Locating the pressure that gives K6Si2O7 (P2_1/c) a chosen band gap

The aim is to find the pressure at which the band gap of K6Si2O7 (P2_1/c) reaches 4.75 eV, to within 0.06 eV. Calculations with PBE in VASP are used for this. Calculations are restricted to 0, 4, 8 and 16 GPa, with no values in between.

Starting at 8 GPa gives 4.26 eV. The result falls short of the target. To find the direction, a second run is made at 0 GPa, which gives 3.50 eV. Drawing a straight line through the last two results gives about 13.2 GPa, so the next run is at 16 GPa, the nearest setting. It gives 4.77 eV. That is close enough to 4.75 eV, and the search finishes here.

All runs described above are listed below in the order in which they were carried out.

```
pressure (GPa)  band gap (eV)
8                        4.26
0                        3.50
16                       4.77
```